Sought: one of 13 mercury-doped crystals with a change in volume per atom of 2.525 %, within 0.100 %. Candidates are calculated one at a time with PBE in the unnamed code.

Values of the distance to the site's neighbours, taken from earlier calculations, are listed for all candidates.

| candidate | crystal structure | defect | mean distance to neighbours (Å) |
|---|---|---|---|
| Ga5As4P | R3m | Hg-doped, cell of 30 atoms | 2.592 |
| ZrHfAl4C5 | R3m | Hg-doped, cell of 33 atoms | 2.268 |
| Al3InO6 | R3 | Hg-doped, cell of 40 atoms | 2.264 |
| Ca2In2O5 | Ima2 | Hg-doped, cell of 36 atoms | 2.301 |
| Cu6PtAs | Fm-3m | Hg-doped, cell of 32 atoms | 2.707 |
| ScGaInSb3 | I4mm | Hg-doped, cell of 30 atoms | 3.051 |
| Al4Ga4Sb5As3 | Cm | Hg-doped, cell of 32 atoms | 2.730 |
| AlGaIn2Sb4 | Cm | Hg-doped, cell of 32 atoms | 2.817 |
| Ga4B2SbP5 | P3m1 | Hg-doped, cell of 48 atoms | 2.453 |
| ZnF2 | rutile | Hg-doped, cell of 48 atoms | 2.295 |
| InFe2Co4Sb | R-3m | Hg-doped, cell of 32 atoms | 2.776 |
| NaSrIn3P4 | P-43m | Hg-doped, cell of 36 atoms | 2.576 |
| AlGa3In2As6 | P3m1 | Hg-doped, cell of 48 atoms | 2.651 |

Earlier results for mercury-doped crystals show that a larger distance to the site's neighbours mostly goes with a smaller change in volume per atom. This guides the choice of candidates.

1. The search starts with Hg-doped AlGa3In2As6, which gives 0.837 %.
2. The value lies below the target, so Hg-doped Al3InO6 is chosen for its smaller distance to the site's neighbours, 2.264 Å. It yields 2.890 %.
3. The last two results, joined by a straight line, suggest a distance to the site's neighbours of about 2.333 Å. The nearest candidate still available is Hg-doped Ca2In2O5 at 2.301 Å. It gives 0.804 %.
4. The value falls short of the target, so the next candidate has a smaller distance to the site's neighbours. Hg-doped ZrHfAl4C5, at 2.268 Å, gives 2.767 %.
5. The value lies above the target, so Hg-doped ZnF2 is chosen for its larger distance to the site's neighbours, 2.295 Å. It yields 2.541 %.

This meets the target within the tolerance, so the search ends here with this crystal.